## Tuning the density of Si2GeO6 (C222) by pressure

This section determines the pressure at which the density of Si2GeO6 (C222) reaches 2.937 g/cm³, within 0.010 g/cm³, using PBE calculations in GPAW 26.7.0. Runs can be carried out at 0, 2, 4, 6 and 8 GPa, and at no other setting.

At 0 GPa, the initial run gives 2.745 g/cm³. It is known that pressure raises the density. As the result so far is too low, the search moves to 4 GPa, where the value is 2.841 g/cm³. A linear estimate from the last two results places the target near 8.0 GPa. The closest setting available, 8 GPa, yields 2.939 g/cm³. The target of 2.937 g/cm³ is thereby met within the tolerance, and the search ends after three runs.

The following table gives all runs in the order in which they were carried out.

```
pressure (GPa)  density (g/cm³)
0                         2.745
4                         2.841
8                         2.939
```